Finding the strain along [111] under uniaxial stress at which SnS2 (Fd-3m) has the wanted volume per atom

At which strain along [111] under uniaxial stress does SnS2 (Fd-3m) reach a volume per atom of 23.243 Å³, within 0.020 Å³? We settle this with PBEsol calculations done in VASP. Only the settings -1.6, -0.8, 0, +0.8 and +1.6 % are available for runs.

Our first calculation was done at 0 %. It gives 23.130 Å³.

Our current value was too low. Physics helps here: stretching a crystal usually gives it more volume. That fixes the side of the next setting, +1.6 %, and the run there gave 23.381 Å³.

A straight line through the last two runs reaches the target at about +0.72 %. The nearest setting available is +0.8 %, and it gives 23.253 Å³.

This lies close enough to the target value of 23.243 Å³, so no further runs are needed.